**Search over the strain along [1-100] under uniaxial stress for a target volume per atom in HfSnSeS3 (P3m1)**

Calculations with rev-vdW-DF2 (VASP 6.6.1) are used to find the strain along [1-100] under uniaxial stress that brings the volume per atom of HfSnSeS3 (P3m1) to 23.33 Å³, within 0.02 Å³. Calculations are available only at the following settings: -1.2, 0, +1.2 and +2.4 %.

The first run, at 0 %, gives 23.19 Å³.

The current value is too low. Since stretching a crystal usually gives it more volume, the next run uses +2.4 % and gives 23.48 Å³.

A straight line through the last two runs reaches the target at about +1.2 %. The nearest available setting, +1.2 %, gives 23.34 Å³.

As this is within tolerance of the target value, no further runs are needed.